Screening crystals that contain hafnium by maximum zone-centre phonon frequency without LO shift

The question is which of the 13 crystals that contain hafnium reaches a maximum zone-centre phonon frequency without LO shift of 294.52 cm⁻¹ within 20.00 cm⁻¹. Each candidate gets its own calculation with PET-OMat-S in UPET.

For each candidate, the bulk modulus is already known from earlier calculations. The values follow.

| candidate | bulk modulus (GPa) |
|---|---|
| BaHfBiSb (R3m) | 46.5 |
| ZrHfV2Si4 (Pm) | 155.5 |
| Hf3VN4 (Pm-3m) | 255.7 |
| HfNbAs4 (Cm) | 94.6 |
| Hf2NbCN2 (P-3m1) | 255.2 |
| Hf2SiN3 (C2/m) | 235.4 |
| Hf2VCN2 (P3m1) | 240.0 |
| YHf3Mn3Ge6 (P6mm) | 100.8 |
| HfZnPd6 (P4/mmm) | 155.7 |
| HfTaFe4 (P6_3mc) | 109.7 |
| ZrHfTi3N5 (Imm2) | 254.1 |
| Hf3MoN4 (Imm2) | 266.1 |
| HfPdO3 (R-3) | 144.1 |

Earlier results for crystals that contain hafnium show that a higher bulk modulus mostly goes with a higher maximum zone-centre phonon frequency without LO shift. This guides the choice among the candidates.

Hf2SiN3 goes first and gives 665.20 cm⁻¹.

The result lies above the target. Next is HfNbAs4, with a lower bulk modulus of 94.6 GPa. It gives 242.78 cm⁻¹.

By a straight line through the last two results, the target lies near a bulk modulus of 111.8 GPa. HfTaFe4 comes closest among the rest (109.7 GPa) and gives 331.73 cm⁻¹.

Joining the last two results with a straight line gives a target bulk modulus of about 103.4 GPa. Next is YHf3Mn3Ge6, the closest left at 100.8 GPa. It gives 288.60 cm⁻¹.

This crystal is the one sought. No further candidates need checking.